The task is to find which of 11 crystals of four elements has an effective electron mass of 0.98 mₑ, within 0.05 mₑ. The effective electron mass is calculated for one candidate at a time, with r2SCAN in VASP.

Each candidate has already had its minimum direct gap calculated, and these earlier results are summarised below.

| candidate | structure | minimum direct gap (eV) |
|---|---|---|
| Sc2AgAsSe2 | I-4m2 | 1.862 |
| KScAg4O4 | I-4m2 | 1.457 |
| LaYAl2O6 | R3 | 4.775 |
| SrAl2B2S7 | R32 | 2.910 |
| LaYSc2O6 | Cm | 3.918 |
| AlGa3In2As6 | Cm | 0.689 |
| LaAlPbO4 | I4mm | 2.765 |
| Cs2PtH3F3 | Fmm2 | 3.193 |
| Ga4SeC2S | I-4 | 1.779 |
| Al2Ga2InAs5 | R3m | 0.718 |
| HfCd4SiO8 | P2/m | 1.822 |

Since earlier results for crystals of four elements show that a larger minimum direct gap mostly comes with a larger effective electron mass, we choose the next candidate with this in mind.

Al2Ga2InAs5 is calculated first, and its effective electron mass is 0.07 mₑ. The value is too low. A larger minimum direct gap should help, so we take SrAl2B2S7, whose minimum direct gap is 2.910 eV, and obtain 0.98 mₑ. The search is thus finished after two runs, since this crystal is the one we set out to find.